**Selection from crystals that contain gold by elastic constant C44**

The search covers 9 crystals that contain gold, with a target elastic constant C44 of 36.87 GPa and a tolerance of 1.00 GPa. The elastic constant C44 of one candidate at a time is calculated with MACE-MPA-0+D3(BJ) in MACE 0.3.16. Values of formation energy for all candidates are available from previous calculations:

\begin{tabular}{lr}
\hline
candidate & formation energy (eV/atom) \\
\hline
NaLaAu4O8 (I-4) & -1.123 \\
Li7Au2N3 (R-3m) & -0.418 \\
KLaAu4O8 (I-4) & -1.133 \\
Rb3AuO2 (R-3c) & -1.098 \\
NbAu3Te3Se (R3m) & -0.194 \\
Au2HgSiTe4 (I-42m) & 0.007 \\
CsLaAu4O8 (I-4) & -1.085 \\
LiAuO (I4/mmm) & -1.080 \\
ZrCdAu6S6 (R3) & -0.258 \\
\hline
\end{tabular}

In earlier results for crystals that contain gold, the elastic constant C44 is mostly lower when the formation energy is higher. This relation is used to select the next candidate.

The search starts with Rb3AuO2, which gives 10.39 GPa. This is below the target, so the next candidate has a lower formation energy: KLaAu4O8, with a formation energy of -1.133 eV/atom. It gives 37.56 GPa. The search ends here, since this crystal meets the target within the tolerance.